We now ask at which biaxial strain in the (0001) plane the volume per atom of ScSb3Te2Se4 (R3m) reaches 27.38 Å³, to within 0.03 Å³, and we answer this with calculations using PBE+D3(BJ) in VASP 6.6.1. The only settings at which we can run the calculation are -1, -0.5, 0, +0.5 and +1 %.

The first run, at 0 %, gives 27.22 Å³. So far the result is too low. Physics tells us that stretching a crystal usually gives it more volume, and following that hint we move to +0.5 %, where the value comes out at 27.38 Å³. The result therefore lies close enough to the target of 27.38 Å³, and we stop after two runs.